Among 8 crystals that contain cadmium, one with an effective electron mass of 0.15 mₑ, within 0.01 mₑ, is to be found. Candidates are calculated one by one with PBEsol+D3 in GPAW 26.7.0.

Before the search, we gather the minimum direct gap of each candidate from earlier calculations into a table.

| candidate | minimum direct gap (eV) |
|---|---|
| ZnCdTe2 (P3m1) | 0.84 |
| CdS (P6_3mc) | 1.10 |
| CdGeO3 (R-3c) | 1.13 |
| CdZnS2 (P3m1) | 1.39 |
| CsCdCl3 (cubic perovskite) | 2.33 |
| ZnCdSe2 (P3m1) | 0.74 |
| CsCdBr3 (cubic perovskite) | 1.17 |
| Al2CdS4 (spinel) | 2.50 |

Among crystals that contain cadmium, a larger minimum direct gap mostly goes with a larger effective electron mass, according to earlier results. This helps us choose the next candidate.

1. The first candidate is CsCdCl3, and its effective electron mass comes out as 0.24 mₑ.
2. We are above the target, so we move to CdZnS2, with a smaller minimum direct gap of 1.39 eV. Its result is 0.15 mₑ.

That matches the target of 0.15 mₑ, and the search is complete.